# Choosing the biaxial strain in the (0001) plane that gives Si3N4 (P6_3/m) a target band gap

The biaxial strain in the (0001) plane is varied until the band gap of Si3N4 (P6_3/m) lies within 0.02 eV of 4.09 eV. The band gap is obtained with PBEsol in VASP 6.6.1. Only the settings -1, -0.5, 0, +0.5 and +1 % are available for calculation.

Run 1 is at 0 % and gives 4.18 eV. The value lies too high. To find which way to go, the next run is at −0.5 %, and it gives 4.09 eV. This result matches the target of 4.09 eV within the tolerance. The search ends here, after two runs.